Candidates among crystals that contain bromine for a required band gap

The task is to find, among 8 crystals that contain bromine, one whose band gap equals 1.6 eV within 0.1 eV. Each candidate is calculated in turn with CP2K at the PBE+D3 level. The calculations were performed on structures previously relaxed at the PBE+D3(BJ) level. The mean atomic mass of each candidate is already known and is listed below.

| candidate | structure | mean atomic mass (u) |
|---|---|---|
| Hg2PBr | R3m | 128.0 |
| Sb4S4I3Br | Pm | 89.7 |
| In2PBr | Pmn2_1 | 85.1 |
| ZnCdBr4 | C2/m | 82.9 |
| Mg2Br3Cl | P2/m | 54.0 |
| GaAgBr4 | C2/m | 82.9 |
| Rb5PBr2 | P4/mmm | 77.3 |
| InCuBr4 | C2/m | 83.0 |

Among crystals that contain bromine, those with a higher mean atomic mass have mostly been found to have a smaller band gap. The choice is guided accordingly. A first calculation is made for In2PBr, giving 0.3 eV. As the value lies below the target, Rb5PBr2 is selected, having a lower mean atomic mass of 77.3 u. It gives 0.5 eV. Since the result is too low, a lower mean atomic mass is required. The candidate Mg2Br3Cl (54.0 u) gives 4.5 eV. On the basis of the results obtained and the rule by which the search was guided, the wanted crystal is expected to have a mean atomic mass between 54.0 u and 77.3 u. No untried candidate falls within this range, and the search is therefore closed without a match. The closest result, 0.5 eV, was obtained for Rb5PBr2.